This search determines the biaxial strain in the (0001) plane that gives Ta2WN3 (P3) a volume per atom of 10.664 Å³ within 0.030 Å³. Each run is a PBEsol calculation in VASP 6.6.1. Only the following settings can be computed: -4.5, -3, -1.5 and 0 %.

The search begins at −1.5 %, which gives 10.865 Å³. The value so far is too high. Since stretching a crystal usually gives it more volume, the next setting is −3 %, which gives 10.658 Å³. This meets the target: at −3 %, the result is 10.658 Å³, after two runs in total.